The question is this. At which biaxial strain in the (001) plane does the volume per atom of BaCaTi2O6 (Fm-3m) reach 11.85 Å³, within 0.04 Å³? We answer it with calculations using PBEsol in VASP. Runs can only be made at -2.4, -1.2, 0, +1.2 and +2.4 %.

We start at 0 %. The result is 12.04 Å³. Here the result is too high. Since stretching a crystal usually gives it more volume, we can tell where to look rather than guess. The next run uses -1.2 %, and it yields 11.85 Å³. The result lies within the tolerance, so no further runs are needed.